## Adjusting the strain along [100] under uniaxial stress to set the volume per atom of SrSnS3 (Pnma)

This search aims to find the strain along [100] under uniaxial stress at which SrSnS3 (Pnma) attains a volume per atom of 23.71 Å³, to within 0.02 Å³, using MACE-MPA-0 calculations in MACE. Because the runs could be performed only at 0, +1.5, +3 and +4.5 %, the search for the wanted value is restricted to these settings.

At 0 %, the initial run gives 23.40 Å³. The value so far was too low. Because stretching a crystal usually gives it more volume, the next run used +3 %, which gave 23.70 Å³. This meets the target of 23.71 Å³ within the tolerance, and the search stops.